## Pressure required for a target lattice parameter a in BaZrAl2O6 (P4/mmm)

Calculations with rigid-ion Morse in LAMMPS are used to find the pressure at which BaZrAl2O6 (P4/mmm) has a lattice parameter a of 3.7468 Å, within 0.0030 Å. The available settings are limited to 0, 2.5, 5 and 10 GPa.

At 0 GPa, a value of 3.7605 Å is obtained in the first run. The value obtained so far is too high. Since pressure usually shortens the lattice parameters, 5 GPa was run next, and 3.7309 Å was obtained. The last two runs, joined by a straight line, point to about 2.3 GPa. The nearest setting that can be used is 2.5 GPa, where 3.7453 Å is found. This is within the tolerance, and the search ends after three runs.